At which pressure does the volume per atom of SiGe2 (Imm2) come to 20.9 Å³, within 0.1 Å³? This is answered with calculations in GPAW, using PBEsol. Runs can be carried out at 0, 2, 4 and 8 GPa and at no other settings.

A first calculation at 0 GPa yields 21.9 Å³. The current value is too high. From physics, pressure lowers the volume per atom. The search therefore moves to 2 GPa. This run gives 21.4 Å³. A straight line through the two latest runs suggests about 4.0 GPa. The run is made at 4 GPa, the closest available setting. It gives 20.9 Å³. The result lies within the tolerance. The search took three runs in total.